Calculations with PBEsol in the unnamed code were run to find the strain along [010] under uniaxial stress that brought the uniaxial stress of WMo (Pmm2) to −3.7 GPa within 0.8 GPa. Runs were restricted to -2.4, -1.2, +1.2 and +2.4 %.

Run one was done at +2.4 % and gave 8.2 GPa. It was known that more stretching needs more tensile stress. As the current value was too high, the search moved to +1.2 %, which gave 4.0 GPa. A linear estimate from the last two results put the target at about −1.0 %. The run was made at −1.2 %, the closest setting, and gave −4.1 GPa. This satisfied the target value, −3.7 GPa, within the tolerance. The search was stopped after three runs.